# Identifying one of the crystals that contain indium with a specified band gap

Among 13 crystals that contain indium, a crystal with a band gap of 2.144 eV is sought, within a tolerance of 0.100 eV. Each candidate is calculated in turn, with HSE06@PBE in GPAW. Structural relaxation was carried out separately, with r2SCAN, before the present calculations. For all candidates, the mean atomic mass is available in advance. The values are as follows.

```
candidate           mean atomic mass (u)
Al3Ga2InN6 (Pm)                       35
AlGaIn6N8 (P3m1)                      56
GaIn3Cd2O8 (R-3m)                     55
AlGaInAs3 (Pm)                        73
ZnIn2TeSe3 (Cm)                       94
AlGa3InAs4P (Cm)                      68
MgAlInO4 (Imma)                       33
LiInSe2 (Pna2_1)                      70
InSbO4 (P3_121)                       50
In2BN3 (P3m1)                         47
Al2GaInSe6 (Cm)                       71
Ga4In2SbAs3P2 (P1)                    76
InAgAsCl (P3m1)                       83
```

Among crystals that contain indium, a higher mean atomic mass has in earlier results mostly gone with a smaller band gap, and the selection is made accordingly.

The search began with LiInSe2. Its band gap came out as 2.510 eV.

The result exceeds the target. The next candidate is therefore Ga4In2SbAs3P2, whose mean atomic mass is higher at 76 u. Its result was 0.903 eV.

Drawing a straight line through the previous two results pointed to a mean atomic mass of about 71 u. Among those left, Al2GaInSe6 (71 u) was closest. Its result was 2.079 eV.

This identifies the crystal in question, and no further candidates were examined.